Using GPAW with PBEsol, band gap is calculated candidate by candidate to find which of 10 crystals of space group C2/c reaches 4.348 eV within 0.100 eV. From earlier calculations, the mean nearest-neighbour distance of every candidate is already known and is given in the following table.

| candidate | mean nearest-neighbour distance (Å) |
|---|---|
| NaInSi2O6 | 1.7533 |
| Mn5B2 | 2.0415 |
| Li7TaAs4 | 2.5504 |
| LiSbS2 | 2.6070 |
| CsLuC2O6 | 1.5454 |
| TiTaWC3 | 2.1620 |
| PdSb2 | 2.5899 |
| CsGaTe2 | 2.9206 |
| Pb3TeSe2 | 3.0566 |
| Ge2SnO6 | 1.7931 |

Guided by earlier results for crystals of space group C2/c, in which a larger mean nearest-neighbour distance mostly accompanies a smaller band gap, the search picks candidates accordingly.

Starting with Pb3TeSe2 yields 0.246 eV.

Next is NaInSi2O6, whose mean nearest-neighbour distance of 1.7533 Å is smaller. Its result is 3.650 eV.

Since the value is too low, CsLuC2O6 is tried next, having a smaller mean nearest-neighbour distance of 1.5454 Å. It yields 4.344 eV.

The result matches the target of 4.348 eV, so this crystal is the one sought.